Question: at which biaxial strain in its plane does the electron affinity of CdI2 (single layer) reach 3.936 eV, within 0.006 eV? Calculations with PBE in GPAW answer it. Runs are possible only at -2, -1, 0, +1 and +2 %.

At -2 %, the first result is 3.858 eV. The opening run takes an extreme setting. Its value comes out too low, so only the settings on one side stay in play. Next is -1 %, which gives 3.888 eV. A straight line through the last two runs reaches the target near +0.6 %. The nearest available setting is +1 %, which gives 3.951 eV. The runs at -1 % and +1 % enclose the target. Between them lies 0 %, which gives 3.919 eV. No setting reaches 3.936 eV within the tolerance. 0 % and +1 % are neighbours, and their results bracket the target, but neither lies within the tolerance. The closest is +1 %, with 3.951 eV. A straight line between the two results reaches 3.936 eV at about +0.5 %.